This page records a search among 15 crystals of the CsCl type for a lattice parameter a of 3.923 Å (tolerance 0.040 Å). Calculations were done one by one with rev-vdW-DF2 in VASP 6.6.1.

This table gives the mean atomic mass of each candidate, known before the search.

```json
[
  {"candidate": "InBr", "mean atomic mass (u)": 97.4},
  {"candidate": "NbRu", "mean atomic mass (u)": 97.0},
  {"candidate": "MgAg", "mean atomic mass (u)": 66.1},
  {"candidate": "LaZn", "mean atomic mass (u)": 102.1},
  {"candidate": "FePd", "mean atomic mass (u)": 81.1},
  {"candidate": "YCl", "mean atomic mass (u)": 62.2},
  {"candidate": "LaCd", "mean atomic mass (u)": 125.7},
  {"candidate": "AlRu", "mean atomic mass (u)": 64.0},
  {"candidate": "TlI", "mean atomic mass (u)": 165.6},
  {"candidate": "YZn", "mean atomic mass (u)": 77.1},
  {"candidate": "WMo", "mean atomic mass (u)": 139.9},
  {"candidate": "CoGe", "mean atomic mass (u)": 65.8},
  {"candidate": "MgSc", "mean atomic mass (u)": 34.6},
  {"candidate": "LaAl", "mean atomic mass (u)": 82.9},
  {"candidate": "HgCl", "mean atomic mass (u)": 118.0}
]
```

Among crystals of the CsCl type, a higher mean atomic mass has mostly gone with a larger lattice parameter a in earlier results, so I let that guide which candidate to try.

The first candidate is YCl, and its lattice parameter a comes out as 3.439 Å. Below the target, so I went to a higher mean atomic mass. LaZn (102.1 u) gives 3.730 Å. The linear estimate from the last two points gives a mean atomic mass of about 128.6 u. Of the remaining crystals, LaCd comes closest at 125.7 u, with 3.899 Å. That is close enough to 3.923 Å, so the search ends with this crystal.